Target Debye temperature within a group of crystals of space group P2/m that contain sulfur

This entry searches 13 crystals of space group P2/m that contain sulfur for one with a Debye temperature of 303.65 K, within 5.00 K. Candidates are calculated one by one with MACE-MPA-0 in MACE. Earlier calculations give the mean nearest-neighbour distance of each candidate:

| candidate | mean nearest-neighbour distance (Å) |
|---|---|
| PdPtS2 | 2.3425 |
| Cd2Sn4Se3S3 | 2.8708 |
| Pb4TeSeSO | 2.7487 |
| NaV2S4 | 2.4435 |
| Zn4Te2SeS | 2.6889 |
| NaW2S4 | 2.4930 |
| Sn4Te2SeS | 3.0338 |
| FeNiS4 | 2.2192 |
| Pb8TeSe6S | 3.1019 |
| Pb4TeSeS2 | 3.0587 |
| AlCdS2Cl | 2.4678 |
| NaFe2S4 | 2.3519 |
| Sn4Pb2Se3S3 | 2.9899 |

For crystals of space group P2/m that contain sulfur, earlier results indicate that the Debye temperature is mostly lower where the mean nearest-neighbour distance is larger. The search uses this to decide which candidate to try.

Pb4TeSeS2 is calculated first. It gives 180.85 K. This is too low. The next candidate is Zn4Te2SeS, whose mean nearest-neighbour distance is smaller, at 2.6889 Å. It gives 250.85 K. A straight line through the last two results puts the target at a mean nearest-neighbour distance of about 2.4100 Å. Of the candidates left, NaV2S4 comes nearest, with 2.4435 Å. It gives 306.24 K. This is the one that was looked for, with the target of 303.65 K met.